## Search over biaxial strain in the (001) plane for a chosen in-plane stress of Si3GeSn2 (Imm2)

We want the biaxial strain in the (001) plane at which Si3GeSn2 (Imm2) has an in-plane stress of 2.165 GPa, to within 0.300 GPa. To find it we run LDA in CP2K at several settings. Calculations can be done at -2, -1, +1 and +2 %, and at no other setting.

A first calculation at -2 % yields -2.666 GPa. The current result is too low. It helps to recall that more stretching needs more tensile stress. Following that, we moved to +1 %, with a result of 1.236 GPa. A linear estimate from the last two runs points to about +1.7 %. We run at the closest available setting, +2 %, and get 2.362 GPa. That is within the tolerance, so the search ends here.